Setting the minimum optical phonon frequency of RbAgI2 (P-3m1) by varying the pressure

At what pressure does the minimum optical phonon frequency of RbAgI2 (P-3m1) reach 49 cm⁻¹, to within 1 cm⁻¹? We answer this with PBEsol calculations in Quantum ESPRESSO 7.5. Since calculations could be done at 0, 1, 2, 3 and 4 GPa only, the question must be answered among these values.

We begin at 3 GPa and obtain 65 cm⁻¹. The result lies above the target, and the direction is not yet known, so we add a run at 1 GPa. It gives 56 cm⁻¹. Drawing a straight line through the last two results, we expect the target near -0.6 GPa. We therefore run at 0 GPa, the closest available setting, and obtain 48 cm⁻¹. We have thus reached 49 cm⁻¹ within the tolerance, and the search finishes here.